**Finding the pressure that gives ZnCO3 (R-3c) the wanted Grüneisen parameter**

At what pressure does the Grüneisen parameter of ZnCO3 (R-3c) come to 1.39 (within 0.01)? To find out, we ran PBEsol calculations in Quantum ESPRESSO. Runs can only be done at the following settings: 0, 2.5, 5 and 10 GPa.

At 0 GPa, the first calculation gives 1.48. The first run already used the setting at one end of the range, and the result came out too high. That leaves only the settings on one side, so the next run uses 5 GPa, which gives 1.34. Drawing a straight line through the last two results puts the target near 3.2 GPa. We run the closest setting, 2.5 GPa, and get 1.39. With that, the result is inside the tolerance and no further runs are needed.